The question in this part is which of 13 crystals that contain germanium has a density of 3.0 g/cm³, within 0.1 g/cm³, where the density is calculated for one candidate at a time with Tersoff in LAMMPS.

For each candidate, the mean atomic mass is already known, as shown in the table below.

| candidate | mean atomic mass (u) |
|---|---|
| Si3Ge (P2/m) | 39.2 |
| SiGe11 (P3m1) | 68.9 |
| Si7Ge9 (P3m1) | 53.1 |
| Si5Ge2 (Cm) | 40.8 |
| Si13Ge (Cm) | 31.3 |
| Si15Ge (Amm2) | 30.9 |
| SiGe9 (R3m) | 68.2 |
| SiGe9 (I-4m2) | 68.2 |
| Si3Ge (R3m) | 39.2 |
| Si4Ge (Cm) | 37.0 |
| Si2Ge (C2/c) | 42.9 |
| Si9Ge (I-4) | 32.5 |
| Si13Ge3 (Cm) | 36.4 |

The choice of candidates was guided by earlier results for crystals that contain germanium, which show that those with a higher mean atomic mass mostly have a higher density as well.

The first calculation was done for Si15Ge, and the result is 2.5 g/cm³. Since the result is too low, I chose a crystal with a higher mean atomic mass next, namely Si3Ge (P2/m) (39.2 u), and it gives 3.2 g/cm³. According to a straight line through the last two results, a mean atomic mass of about 36.8 u should meet the target. The closest of the remaining crystals is Si4Ge, with 37.0 u, which gives 3.0 g/cm³. That is within the tolerance, which identifies this crystal as the one being searched for.